The task is to find the biaxial strain in the (0001) plane at which Na3I2Br (P-3m1) has a static permittivity of 9.19, within 0.06, using PBE calculations in VASP 6.6.1. Runs are possible at 0, +1, +2 and +3 %, and at no other settings.

A first calculation is made at 0 %. It returns 7.86. With the first run at a limit of the range and its value too low, the remaining candidates all lie on one side. Trying +1 % next gives 8.12. Closer, but not close enough. Pushing on to +2 % gives 8.48. The last step went the right way but not far enough, so the next run goes further, to +3 %. It gives 9.15. With that, the target of 9.19 is met within the tolerance after four runs.